## Dependence of the band gap of RbCl (CsCl type) on strain along [110] under uniaxial stress

Calculations with G0W0@LDA in ABINIT were used to find the strain along [110] under uniaxial stress at which RbCl (CsCl type) has a band gap of 7.680 eV, within 0.005 eV. All structures were first relaxed with PBEsol, a method other than the one used here. Calculations are available only at 0, +1.2, +2.4 and +3.6 %.

The starting point was 0 %, which gave 7.777 eV. Starting at the limit of the range, the first run gave too high a value. The remaining settings all lie on one side of it. Of these, +1.2 % comes next. Its run gives 7.742 eV. The last two runs define a straight line that meets the target at roughly +3.3 %. The nearest setting we could use was +3.6 %, and it gave 7.677 eV. This lies within the tolerance of the target value. No further runs are needed.

The table below lists all runs described above in the order in which they were performed.

| strain (%) | band gap (eV) |
|---|---|
| 0 | 7.777 |
| 1.2 | 7.742 |
| 3.6 | 7.677 |